I wanted to find the strain along [001] under uniaxial stress at which BaLiAgGeSe4 (I-4) had a minimum direct gap of 1.508 eV, to within 0.004 eV, and ran HSE06@PBE calculations in GPAW 26.7.0 to find it. The geometries came from an earlier relaxation with PBEsol. Only the settings 0, +1, +2 and +3 % were available for runs, so I could not check anything in between.

My first run was at +2 %. It gave 1.538 eV. Too high, and one point was not enough to know the direction. A second run at +3 % gave 1.569 eV. A straight line through the last two runs reached the target at about +1.0 %. The nearest available setting was +1 %, which gave 1.511 eV. That was within the tolerance of the target, so the search stopped there.

All runs mentioned so far are collected below in the order they were carried out.

```
strain (%)  minimum direct gap (eV)
2                             1.538
3                             1.569
1                             1.511
```